Worked example: which strain along [1-100] under uniaxial stress yields the wanted band gap for KLaTe2 (R-3m)

The band gap of KLaTe2 (R-3m) depends on the strain along [1-100] under uniaxial stress. We look for the strain along [1-100] under uniaxial stress at which it equals 2.653 eV, within 0.010 eV. All runs use PBE0@PBE in GPAW 26.7.0. All crystal structures had been optimized with PBEsol before the calculations. The allowed settings are -3, -2, -1 and 0 %, and no others.

A first calculation at 0 % yields 2.846 eV. The first setting lies at the end of the range. Its value is too high. So the search continues on the one side that is left, with -1 %. This gives 2.785 eV. A straight line through the last two runs reaches the target at about -3.2 %. The nearest available setting is -3 %. It gives 2.655 eV. That is close enough to 2.653 eV. No further run is needed.